Using GPAW with MS2, the effective electron mass was computed candidate by candidate to find which of 11 crystals that contain gallium comes to 0.06 mₑ within 0.01 mₑ. Before these calculations, the structures had been relaxed with PBEsol. Listed below is the band gap for each candidate, as known from earlier calculations.

| candidate | band gap (eV) |
|---|---|
| GaAlSb2 (P3m1) | 0.5 |
| GaAlAs2 (P3m1) | 1.2 |
| AlGaIn2S6 (R3) | 1.5 |
| Ga2CoO4 (spinel) | 1.4 |
| Ga5InSb3P3 (Pm) | 0.5 |
| GaAlP2 (P3m1) | 1.9 |
| GaAlN2 (P3m1) | 3.1 |
| GaIn3O6 (R3) | 1.6 |
| ScAlGaN3 (P3m1) | 1.7 |
| Ga5InSbAs2P3 (Pm) | 0.7 |
| Ga5InSb2AsP3 (Pm) | 0.6 |

Since, for crystals that contain gallium, a larger band gap has mostly been found together with a larger effective electron mass, this trend served as a guide for the choice. For ScAlGaN3, the first candidate, the result is 0.48 mₑ. Too high. A crystal with a smaller band gap is chosen, GaAlSb2 (0.5 eV), and gives 0.06 mₑ. The search thus ends with this crystal, which meets the target within the tolerance.